## Finding a crystal with a chosen formation energy among crystals of three elements

Candidates are calculated one after another until one has a formation energy of -2.626 eV/atom, within 0.090 eV/atom. The pool holds 8 crystals of three elements. The method is SevenNet-l3i5 in SevenNet 0.13.0. For each candidate, the mean atomic mass is known in advance:

| candidate | structure | mean atomic mass (u) |
|---|---|---|
| TaNbO5 | P1 | 51 |
| Lu3AlO6 | R-3 | 65 |
| Ta6P5C | P2/m | 104 |
| TiTaC2 | R-3m | 63 |
| ZrTi3O8 | P-42m | 30 |
| TiSiO4 | P6_3mc | 23 |
| Hf2SnO6 | Immm | 64 |
| HfVNi2 | P4/mmm | 87 |

This search draws on earlier results for crystals of three elements. In those, the formation energy was mostly higher when the mean atomic mass was higher. The next candidate is chosen accordingly.

The first candidate is HfVNi2. Its formation energy comes out as -0.273 eV/atom. This is above the target. The next candidate should have a lower mean atomic mass. The choice is ZrTi3O8 (30 u), which gives -3.013 eV/atom. The target is higher. Hence TaNbO5 is tried, whose mean atomic mass is higher at 51 u. Its value is -2.684 eV/atom. This is the crystal sought. The search stops after three runs.